### Matching a set band gap within crystals of three elements

One candidate at a time, the band gap of 14 crystals of three elements is calculated with HSE06 in VASP 6.6.1 until one comes to 3.5 eV, within 0.2 eV. The crystal structures had been relaxed beforehand with LDA. The table below lists the mean atomic mass already known for each candidate.

| candidate | mean atomic mass (u) |
|---|---|
| HfTi3O8 (P2/m) | 37.51 |
| ScInN2 (P3m1) | 46.95 |
| K2BrCl (R-3m) | 48.39 |
| Ge2Sb2Se5 (Cm) | 87.07 |
| Zn2TeSe (P3m1) | 84.33 |
| LaLuO3 (P3m1) | 72.38 |
| CeTeO (half-Heusler) | 94.57 |
| Ca2Pt3O8 (R-3m) | 61.03 |
| Al3As2P (Imm2) | 43.63 |
| Si2CO6 (C222) | 18.24 |
| Hg4SeS3 (P3m1) | 122.19 |
| NaAgSe (P4/nmm) | 69.94 |
| GaAlP2 (P3m1) | 39.66 |
| PbTiO3 (cubic perovskite) | 60.61 |

In earlier results for crystals of three elements, the band gap is mostly smaller when the mean atomic mass is higher. This is used to choose the next candidate. Run 1 is NaAgSe. Its band gap is 1.1 eV. The value is below the target, so GaAlP2 comes next. Its mean atomic mass, 39.66 u, is lower, and its result is 2.3 eV. To bring the value up, Si2CO6 is taken next, with a lower mean atomic mass of 18.24 u. It gives 7.9 eV. Linear estimate: mean atomic mass about 35.07 u. Nearest remaining candidate: HfTi3O8, at 37.51 u. Result: 3.6 eV. This crystal meets the criterion, so no further candidates are checked.